The aim is to find which of 9 films with (100) faces has a minimum direct gap of 2.657 eV, within 0.070 eV. The minimum direct gap is calculated with PBE in GPAW, one candidate at a time.

From earlier calculations, the candidates have the following mean nearest-neighbour distances.

| candidate | crystal structure | film | mean nearest-neighbour distance (Å) |
|---|---|---|---|
| As2Te3(100) | C2/m | 13.9 Å | 2.739 |
| Al2Ga3As5(100) | Imm2 | 6.1 Å | 2.478 |
| MgZn2SeS2(100) | I-4m2 | 8.0 Å | 2.354 |
| ZrO2(100) | P4_2/nmc | 5.4 Å | 2.057 |
| ZnCd2S3(100) | I-4m2 | 8.1 Å | 2.413 |
| PbSbBrO2(100) | I4mm | 5.9 Å | 2.359 |
| GaAlAs2(100) | P-4m2 | 18.3 Å | 2.478 |
| Ga3Sb2As(100) | Imm2 | 6.4 Å | 2.560 |
| Bi2Se3(100) | Pnma | 11.7 Å | 2.777 |

For films with (100) faces, earlier results show that a larger mean nearest-neighbour distance mostly goes with a smaller minimum direct gap, and the choice of candidates follows this.

First, GaAlAs2(100) is calculated: 1.136 eV. Too low, so we move to a smaller mean nearest-neighbour distance: ZrO2(100), with 2.057 Å, gives 2.658 eV. This is within tolerance of the target, 2.657 eV, so this crystal is the one sought. The search took two runs.